The task was to set the thickness of a film with (110) faces so that AlP (zinc blende) had a minimum direct gap of 1.330 eV, within 0.030 eV. Calculations with PBEsol+D3 in GPAW answered it. The geometries came from an earlier relaxation with r2SCAN. The available settings were 5.8, 9.7, 13.5 and 17.4 Å. No others could be used.

We started at 17.4 Å. The result was 1.479 eV.

The first run had used the setting at one end of the range. Its result was too high. Only settings on one side were left. The next was 13.5 Å. It gave 1.336 eV.

That met the tolerance. The search was over after two runs.